At which biaxial strain in the (100) plane does the mean nearest-neighbour distance of Ta2NbSi6 (C222) come to 2.566 Å, within a tolerance of 0.003 Å? Calculations with PET-OMat-S, carried out in UPET 0.3.1, are used to answer this. Runs were possible at -1.6, -0.8, 0, +0.8 and +1.6 % only, and the discussion below is confined to these settings.

The search begins at 0 %, where the result is 2.588 Å. At -1.6 %, the calculation gives 2.555 Å. This setting was selected because the preceding value was too high and because stretching a crystal usually moves its atoms apart. Drawing a straight line through the two most recent results, the target would be met at approximately -1.07 %. The calculation is therefore made at -0.8 %, the nearest available setting, and gives 2.572 Å. The results for the adjacent settings -1.6 % and -0.8 % bracket the target of 2.566 Å, and no setting lies between them. Since neither result is within the tolerance, the search concludes without success. The best available setting is -0.8 %, which gives 2.572 Å, while linear interpolation places the target at about -1.08 %.